## Adjusting strain along [110] under uniaxial stress to reach a chosen transverse strain in Cu2O (Pn-3m)

I wanted to find the strain along [110] under uniaxial stress at which the transverse strain of Cu2O (Pn-3m) reaches −1.0 %, within 0.1 %, using PBEsol calculations in GPAW. Only the settings -2, -1, +1 and +2 % are open to me for calculations.

Starting point: −1 %, result 0.5 %.

At this point the result is too high. I know that a crystal that is stretched in one direction usually shrinks across it, so the next setting to try is +2 %. It gave −1.0 %.

The result lies within the tolerance of the target, so no further runs are needed.